In this part I wanted to find out at which biaxial strain in the (0001) plane the maximum zone-centre phonon frequency without LO shift of Cs2O (R-3m) reaches 297.16 cm⁻¹, within 1.00 cm⁻¹. To answer this I ran calculations with PBEsol in VASP 6.6.1. Only -3.6, -2.4, -1.2 and 0 % could be used as settings in my runs.

The first calculation was at -3.6 %, and the result was 315.88 cm⁻¹.

I began with the extreme setting, but the value it gave was too high. All remaining settings lay on one side of it. With -1.2 % I obtained 296.87 cm⁻¹. So the answer is -1.2 %, where the value is 296.87 cm⁻¹. This took two runs.